A search of crystals of space group P6_3mc by bulk modulus

Among 13 crystals of space group P6_3mc, I searched for one with a bulk modulus of 64 GPa, within 7 GPa. The calculations used PET-OMAD-S in UPET, one candidate per run. Earlier calculations give the formation energy of each candidate. Here they are:

<table>
<tr><th>candidate</th><th>formation energy (eV/atom)</th></tr>
<tr><td>NaSnN</td><td>−0.171</td></tr>
<tr><td>TiSiC2</td><td>−0.093</td></tr>
<tr><td>Li6ZnS4</td><td>−1.217</td></tr>
<tr><td>TaSiC2</td><td>0.076</td></tr>
<tr><td>VSiC2</td><td>0.076</td></tr>
<tr><td>TaGaC2</td><td>0.320</td></tr>
<tr><td>TiAlWC</td><td>−0.514</td></tr>
<tr><td>Cd4HgS5</td><td>−0.544</td></tr>
<tr><td>NbAlC2</td><td>0.122</td></tr>
<tr><td>NbSiC2</td><td>0.116</td></tr>
<tr><td>ZnHgS2</td><td>−0.474</td></tr>
<tr><td>NbAlWC</td><td>−0.319</td></tr>
<tr><td>Na2LiSb</td><td>−0.450</td></tr>
</table>

For crystals of space group P6_3mc, earlier results link the two properties. Those with a higher formation energy mostly have a higher bulk modulus. I picked candidates on that basis.

1. The search began with Li6ZnS4. That gives 40 GPa.
2. Too low, so I picked TiAlWC, whose formation energy is higher at −0.514 eV/atom. Its result is 171 GPa.
3. The result is above the target. I moved to a crystal with a lower formation energy, Cd4HgS5 with −0.544 eV/atom. It comes out at 60 GPa.

That matches the target of 64 GPa. The search ends with this crystal, after three runs.